Reaching a set lattice parameter a in FeNi (C2) by adjusting the share of Fe replaced by Co

This section searches for the share of Fe replaced by Co at which FeNi (C2) has a lattice parameter a of 4.3672 Å, within 0.0010 Å. The runs use EAM in LAMMPS 22 Jul 2025. Results are available for 0, 5.56, 8.33 and 16.67 %, and nowhere in between.

At 16.67 %, the starting run gives 4.3571 Å. A first run at the edge of the range gave a value that was too low. Because settings remain on one side only, 5.56 % is tried next. It gives 4.3701 Å. A straight line through the last two runs reaches the target at about 8.0 %. The nearest available setting is 8.33 %, which gives 4.3668 Å. That result is close enough to 4.3672 Å, and the search stops after three runs.